Tuning the density of ZrTiPb2O6 (P4mm) by adjusting the biaxial strain in the (001) plane

Calculations with PET-OMat-S, run in UPET, are used to find the biaxial strain in the (001) plane that brings the density of ZrTiPb2O6 (P4mm) to 7.36 g/cm³, allowing 0.01 g/cm³ either way. The choice is limited, as the calculations can be carried out only at -3, -2, -1 and 0 %.

Starting at -1 %, we obtain 7.51 g/cm³. The result lies above the target. To learn which way to move, we need a second point, so the next run is at 0 %. It comes out at 7.56 g/cm³. The step took us in the wrong direction. Going the other way, to -2 %, yields 7.42 g/cm³. Drawing a straight line through the two most recent results puts the target near -2.9 %. We run at -3 %, the closest setting on offer, and get 7.35 g/cm³. Close enough to the target of 7.36 g/cm³, that result ends the search.